We search 12 crystals of space group Pa-3 for a volume per atom of 29.756 Å³, within 0.800 Å³, calculating one candidate at a time with rSCAN in VASP 6.6.1. For each candidate, the mean atomic mass is known in advance, as the following table shows.

| candidate | mean atomic mass (u) |
|---|---|
| CdS2 | 58.84 |
| SiSb2 | 90.54 |
| SiP2 | 30.01 |
| HfTe2 | 144.56 |
| CdSe2 | 90.12 |
| PtP2 | 85.68 |
| SnTe2 | 124.64 |
| SiN2 | 18.70 |
| NiP2 | 40.21 |
| CdTe2 | 122.54 |
| PdP2 | 56.12 |
| CdO2 | 48.14 |

Earlier results for crystals of space group Pa-3 show that those with a higher mean atomic mass mostly have a larger volume per atom, and we use this to guide the choice of the next candidate. For the first candidate, PtP2, the calculation gives 15.628 Å³. The result is too low, so we pick HfTe2, which has a higher mean atomic mass of 144.56 u. Its calculation gives 29.773 Å³. We have therefore found the crystal in question and can stop here.